Mean nearest-neighbour distance of Al2AsP (R3m) as a function of pressure

The question considered here is at which pressure the mean nearest-neighbour distance of Al2AsP (R3m) reaches 2.3783 Å, to within 0.0030 Å. It is answered by calculations with LAK in VASP 6.6.1. The available settings are restricted to 0, 2, 4 and 8 GPa, and no intermediate values can be computed.

The initial run is made at 0 GPa. It gives 2.4071 Å.

At this stage the result is too high. It is known that pressure usually brings the atoms closer together, and the search therefore moves to 2 GPa, where the value is 2.3889 Å.

Drawing a straight line through the two most recent results, one expects the target at roughly 3.2 GPa. At 4 GPa, the nearest setting to this, the value is 2.3723 Å.

No available setting meets the tolerance. The results for 2 GPa and 4 GPa, which are neighbours, enclose the target of 2.3783 Å, and linear interpolation between them places it at about 3.3 GPa. The nearest result is that of 4 GPa, namely 2.3723 Å.